### A screen of crystals that contain niobium for a chosen effective hole mass

To find which of 11 crystals that contain niobium reaches an effective hole mass of 1.846 mₑ within 0.050 mₑ, the candidates are calculated in turn with PBEsol in VASP. For each candidate, the band gap is already known from previous calculations and is listed below.

\begin{tabular}{lrr}
\hline
candidate & structure & band gap (eV) \\
\hline
TaNbGa2O8 & I-42d & 2.1 \\
Ba2Nb2O7 & C2/m & 4.3 \\
NbAlSi2O8 & I-4m2 & 3.2 \\
Ta2NbTl3B2O12 & Amm2 & 2.0 \\
ScNbO4 & Pmn2\_1 & 2.6 \\
NbCu3SeS3 & R3m & 1.5 \\
NbAsO4 & Cmmm & 0.3 \\
TaNbAl2O8 & Cmmm & 1.6 \\
YTi2NbO8 & I-4 & 2.4 \\
NbAlO4 & P2\_1/c & 1.7 \\
K2TaNbO6 & C2 & 3.8 \\
\hline
\end{tabular}

In earlier results for crystals that contain niobium, the effective hole mass mostly rises with the band gap, so that a larger band gap goes with a larger effective hole mass. The candidates are chosen accordingly.

The first candidate is NbAlO4, with a calculated effective hole mass of 1.581 mₑ. Because the value is too low, the search turns to YTi2NbO8, which has a larger band gap (2.4 eV). The calculation gives 1.848 mₑ. With this result inside the tolerance, the crystal is identified, and the workflow stops after two runs.